### What biaxial strain in the (0001) plane gives GaFe3 (P6_3/mmc) the quasiparticle mass enhancement we want?

The aim is to find the biaxial strain in the (0001) plane that gives GaFe3 (P6_3/mmc) a quasiparticle mass enhancement of 4.0, within 0.1. This is worked out with a series of calculations using PBEsol+DMFT in w2dynamics. These calculations start from structures that had already been relaxed with another method, PBEsol. DMFT describes the paramagnet at 600 K. Results can be obtained for -1.5, 0, +1.5 and +3 % and nothing in between.

The search opens at 0 %, with a result of 3.8.

That lies below the target. To see which way to go, a second run is made at +1.5 %, and it gives 4.0.

That is close enough, and the search ends.